We look for the biaxial strain in its plane that brings the film height of MoS2 (single layer) to 3.095 Å, within 0.004 Å, using PBEsol calculations in SIESTA 5.4.2. Runs are possible only at the following settings: 0, +1, +2 and +4 %.

A first run at 0 % yields 3.136 Å. The value from the first run, taken at an end of the range, is too high. This leaves the settings on one side only, and +1 % comes next, giving 3.114 Å. The last two runs give a linear estimate of about +1.9 %. At +2 %, the nearest available setting, the result is 3.093 Å. This matches the target of 3.095 Å within the tolerance, so the search ends after three runs.